We want to find the strain along [100] under uniaxial stress at which RuSn2 (I4/mcm) has a density of 9.610 g/cm³, allowing a tolerance of 0.005 g/cm³. The calculations use r2SCAN in VASP 6.6.1. The calculations are restricted to the following settings: -2.4, -1.6, -0.8 and 0 %.

We begin at 0 %, which yields 9.548 g/cm³. With the value too low, the choice of the next setting follows from the fact that stretching a crystal usually lowers its density. Accordingly, -0.8 % is tried next, and it yields 9.581 g/cm³. A straight line through the last two runs reaches the target at about -1.50 %. The nearest available setting is -1.6 %, which gives 9.613 g/cm³. This is within the tolerance, and the search ends with three runs in total.